## Finding the share of Mg replaced by Cd that gives MgZnO2 (Pmmm) a chosen formation energy

For MgZnO2 (Pmmm), we search for the share of Mg replaced by Cd at which the formation energy equals -1.1560 eV/atom within 0.0500 eV/atom. All runs use PBEsol in VASP 6.6.1. Runs are possible at 0, 33.3, 66.7 and 100 %, and at no other setting.

At 33.3 %, the first calculation yields -1.7666 eV/atom. That is too low, and one run does not show which way to go, so we try 0 %. It gives -2.1046 eV/atom. A linear estimate puts the target at about 93 %. The closest available setting is 100 %, which yields -1.1861 eV/atom. With this run the target -1.1560 eV/atom is met within the tolerance. The search is complete after three runs.